# Biaxial strain in the (11-20) plane as a handle on the density of AlP (wurtzite)

The goal is to find the biaxial strain in the (11-20) plane at which the density for AlP (wurtzite) comes to 2.440 g/cm³, within 0.005 g/cm³. I ran MACE-MPA-0+D3(BJ) calculations in MACE at several settings. Runs are limited to -3.6, -2.4, -1.2 and 0 %, and no other settings are available.

The first run, at 0 %, gives 2.378 g/cm³. As the value is too low and stretching a crystal usually lowers its density, the search shifts to -1.2 %. That run gave 2.410 g/cm³. A straight line through the last two runs hits the target at about -2.3 %. The nearest setting available is -2.4 %, which gives 2.440 g/cm³. That meets the target: -2.4 % gives 2.440 g/cm³, against 2.440 g/cm³, after three runs.